We search 10 crystals of space group Pmmm that contain ruthenium for a Fermi velocity of 2.57 ×10⁵ m/s within 0.07 ×10⁵ m/s, computing one candidate at a time with PBE in Quantum ESPRESSO. Here is the known mean atomic mass of each candidate.

```
candidate  mean atomic mass (u)
MnPd2Ru                      92
TaRu2W                      142
NbCoRuMo                     87
TiCoRuMo                     76
TaNbRu2                     119
CoRuWMo                     110
CoNiPtRu                    103
CoNiRu2                      80
MnCoNiRu                     68
TaCoRuMo                    109
```

Among crystals of space group Pmmm that contain ruthenium, those with a higher mean atomic mass mostly have a higher Fermi velocity in earlier results, and this guides our choice.

The search begins with NbCoRuMo. The calculation yields a Fermi velocity of 4.34 ×10⁵ m/s. Since the value exceeds the target, MnCoNiRu comes next, with a lower mean atomic mass of 68 u. It gives 2.51 ×10⁵ m/s. The value is close enough to 2.57 ×10⁵ m/s, so this crystal is the answer.